The elastic constant C13 of crystals of space group R3m and the search for a given value

Which of 13 crystals of space group R3m has an elastic constant C13 of 65.4 GPa, within 5.0 GPa? To find out, I calculated the elastic constant C13 of the candidates one at a time with SevenNet-l3i5 in SevenNet 0.13.0. The table below lists the mean nearest-neighbour distance of each candidate, as known from earlier calculations.

| candidate | mean nearest-neighbour distance (Å) |
|---|---|
| GaCuO2 | 1.9123 |
| Si3Ge7 | 2.4303 |
| ScZnInO4 | 2.0540 |
| Al2CO | 1.9269 |
| BaSrNF | 2.6953 |
| ZrSnPb2O6 | 2.1489 |
| Ti2Ta5SiC6 | 2.2332 |
| In2Pd3PCl | 2.4668 |
| Cd5Se4S | 2.6522 |
| RuBiO3 | 2.0786 |
| TaNbCo9Mo | 2.4801 |
| Al2Ga3As4P | 2.4475 |
| Zn2Hg3Se2S3 | 2.4809 |

For crystals of space group R3m, earlier results indicate that the elastic constant C13 is mostly lower where the mean nearest-neighbour distance is larger. The choice of candidates followed this.

For ScZnInO4, the first candidate, the result was 86.1 GPa. To bring the value down, the next crystal needed a larger mean nearest-neighbour distance. I took ZrSnPb2O6, with 2.1489 Å, and the result was 67.7 GPa. This is the crystal I was looking for, so the search ends here.